For CoNiSi4 (R-3m), the strain along [11-20] under uniaxial stress is sought that brings the transverse strain to 0.67 %, within 0.07 %, using MACE-MPA-0 calculations in MACE. No setting other than -2, -1, +1 and +2 % can be run.

The first run, at -1 %, gives 0.35 %. It is known that a crystal that is stretched in one direction usually shrinks across it. The value so far is too low, so the search continues with -2 %, which yields 0.71 %. That result meets the target of 0.67 % within the tolerance. The search stops after two runs.